Searching crystals of space group R3m for a given transverse speed of sound

To find which of 12 crystals of space group R3m reaches a transverse speed of sound of 2.353 km/s (within 0.050 km/s), I ran MACE-MPA-0 in MACE 0.3.16 on one candidate after another. Here is the volume per atom for each candidate, taken from earlier calculations:

| candidate | volume per atom (Å³) |
|---|---|
| Al2NiAg | 15.05 |
| CdSnAsP | 27.94 |
| Mg3Cd2Te2Se3 | 31.12 |
| Co2PdRu2Si10 | 14.48 |
| Ga2InB2Sb5 | 26.13 |
| HfSn3Se4S4 | 25.92 |
| Ga2In3Sb5 | 33.59 |
| YSc3AlN5 | 11.54 |
| Ta2Co9Mo | 11.96 |
| ZrTiSn2O6 | 14.36 |
| In5AsP3N | 24.91 |
| GeSnTeS | 27.43 |

In earlier results for crystals of space group R3m, the ones with a larger volume per atom mostly had a lower transverse speed of sound, which is what I used here.

First I calculated YSc3AlN5 and got 5.339 km/s. This is too high, so a crystal with a larger volume per atom is next: Mg3Cd2Te2Se3, with 31.12 Å³. It gives 1.825 km/s. Fitting a straight line to the last two results, the target should be at a volume per atom of roughly 28.18 Å³. The closest remaining candidate is CdSnAsP (27.94 Å³), which gives 1.761 km/s. That result for CdSnAsP goes against the trend, so the volume per atom alone doesn't decide it. I continued from this point. To bring the value up, In5AsP3N is chosen for its smaller volume per atom (24.91 Å³). Result: 2.300 km/s. The value is too low, so Al2NiAg is tried next for its smaller volume per atom of 15.05 Å³. It gives 2.374 km/s. This is the one, and the search ends here.